**Which of the crystals that contain zinc has the required formation energy**

This search goes through 13 crystals that contain zinc one at a time, calculating the formation energy with LDA in GPAW, until one reaches −0.35 eV/atom within 0.07 eV/atom.

The mean nearest-neighbour distance of each candidate is already known from earlier calculations:

| candidate | structure | mean nearest-neighbour distance (Å) |
|---|---|---|
| ZnSe2 | CdI2 type | 2.54 |
| MgZnHgS3 | P3m1 | 2.37 |
| CaZnBeGe2 | P4/nmm | 2.48 |
| MgZn3S4 | P3m1 | 2.30 |
| MgZn3Cd2O6 | P3m1 | 1.96 |
| ZnAg | WC type | 2.69 |
| ZnN | zinc blende | 1.92 |
| ZrZnAg2 | Heusler | 2.78 |
| Zn5HgTe6 | P3m1 | 2.60 |
| Zn2Ga2S5 | P-3m1 | 2.41 |
| Zn2SiSnO6 | R3 | 1.85 |
| MgZnCdTe3 | P3m1 | 2.67 |
| ZnCdTeSe | Pmm2 | 2.53 |

Among earlier results for crystals that contain zinc, those with a larger mean nearest-neighbour distance mostly have a higher formation energy, which guides the choice here.

Starting with MgZn3Cd2O6, we obtain −1.70 eV/atom.

That is too low, so next is a crystal with a larger mean nearest-neighbour distance: ZnSe2, at 2.54 Å. It gives −0.15 eV/atom.

From the last two runs, a linear estimate points to a mean nearest-neighbour distance of about 2.47 Å. CaZnBeGe2, with 2.48 Å, is closest among the rest and yields −0.38 eV/atom.

That identifies the crystal sought, and no further candidates are needed.